Which of 13 crystals of space group R-3c that contain oxygen has a band gap of 3.6 eV, within 0.1 eV? To answer this, candidates are calculated one after another with PBEsol in FLEUR MaX-R8.1. The crystal structures had been relaxed with r2SCAN before these calculations.

Each candidate's mean atomic mass is known in advance and is given in the following table.

| candidate | mean atomic mass (u) |
|---|---|
| Al2O3 | 20.39 |
| LaInO3 | 60.35 |
| Ga2O3 | 37.49 |
| ScAlO3 | 23.99 |
| LaCoO3 | 49.17 |
| Ca4PdO6 | 32.98 |
| Y2O3 | 45.16 |
| LaGaO3 | 51.33 |
| Bi2O3 | 93.19 |
| AlBiO3 | 56.79 |
| La2O3 | 65.16 |
| YAlO3 | 32.78 |
| LaAlO3 | 42.78 |

The next candidate was chosen using a trend from earlier results for crystals of space group R-3c that contain oxygen: a higher mean atomic mass mostly goes with a smaller band gap.

Starting with LaInO3, the calculated band gap is 2.9 eV.

The result is below the target, so we choose a crystal with a lower mean atomic mass, namely LaGaO3 (51.33 u). It gives 3.6 eV.

The target is met by LaGaO3, with 3.6 eV. The search took two runs.